The search looks for the share of Ge replaced by Sn that brings the shear modulus of SiGe3O8 (P2/m) to 144.3 GPa within 3.0 GPa, using r2SCAN calculations in the unnamed code. Only the settings 0, 33.3, 66.7 and 100 % are available for runs.

The search starts at 100 % with a result of 110.9 GPa. The first run was made at an end of the range, and its value falls short of the target. This leaves settings on one side only, and 66.7 %, run next, gives 127.6 GPa. Drawing a straight line through the last two runs puts the target at about 33 %. The run at 33.3 %, nearest to it, gives 143.3 GPa. With this result inside the tolerance, the search for 144.3 GPa is complete.